### Picking out one of the crystals of space group P4/mmm by its elastic constant C44

Among 11 crystals of space group P4/mmm, we look for one with an elastic constant C44 of 83.35 GPa, within 4.00 GPa. We calculate candidates one by one with PBE in VASP 6.6.1.

From earlier calculations, each candidate has the following volume per atom:

```
candidate   volume per atom (Å³)
Ta3Al5                    16.446
Pb2TeSe                   32.902
Cd3SnTe4                  29.689
YCd4BiO4                  19.083
Zn2TeSe                   21.784
YSc2InN4                  12.806
KLaZr2O6                  14.356
Ti2CN                      9.860
HfTiPb2O6                 13.457
Ca2ZnCdSe4                24.393
ZrTiPb2O6                 13.647
```

The choice follows a trend seen in earlier results for crystals of space group P4/mmm. Those with a larger volume per atom mostly have a lower elastic constant C44. We start with ZrTiPb2O6, whose elastic constant C44 comes out at 76.79 GPa. Since the value lies below the target, we move to a smaller volume per atom and take HfTiPb2O6, at 13.457 Å³. It yields 82.01 GPa. That value matches the target, 83.35 GPa, and the search ends after two runs.